**Screening crystals of two elements for a chosen minimum direct gap**

Among 13 crystals of two elements, one with a minimum direct gap of 2.29 eV, within 0.20 eV, is sought. Candidates are calculated one at a time with PBE+D3(BJ) in ABINIT. The geometries come from an earlier relaxation with PBEsol. For all candidates, the mean atomic mass is known in advance:

```
candidate    structure  mean atomic mass (u)
ZnS             P6_3mc                  48.7
Al2O3             C2/m                  20.4
ZnS                R3m                  48.7
Al2O3              R3m                  20.4
CdTe            P6_222                 120.0
Al2O3              R-3                  20.4
ZnTe            P6_222                  96.5
ZnO        zinc blende                  40.7
CdTe            P6_3mc                 120.0
ZnS          NiAs type                  48.7
SiO2            rutile                  20.0
CaF2          fluorite                  26.0
SnC             P6_3mc                  65.4
```

Since earlier results for crystals of two elements mostly pair a higher mean atomic mass with a smaller minimum direct gap, the search is steered accordingly. For SiO2, the first candidate, the minimum direct gap comes out as 5.41 eV. Too high. Moving to a higher mean atomic mass, the next candidate is SnC (65.4 u), which gives 0.92 eV. Since the result is too low, ZnS (P6_3mc) is taken next, with its lower mean atomic mass of 48.7 u. It gives 2.24 eV. This crystal is therefore the one sought, found after three runs.